The task is to find the share of In replaced by Sc at which In2Si2O7 (C2/m) has a lattice parameter a of 6.484 Å. A deviation of 0.007 Å is allowed. Each run is a calculation with PBEsol, done in VASP 6.6.1. Calculations are available only at 0, 25, 50, 75 and 100 %.

The first setting is 75 %. The value there is 6.529 Å. We are too high, but one run cannot show the way. The next run is at 50 %. It gives 6.571 Å. The value moved away from the target. We therefore try 100 % instead. It gives 6.487 Å. The target of 6.484 Å is reached within the tolerance. The search ends after three runs.

Here are the runs from this exercise, listed in the order they were made.

| share replaced (%) | a (Å) |
|---|---|
| 75 | 6.529 |
| 50 | 6.571 |
| 100 | 6.487 |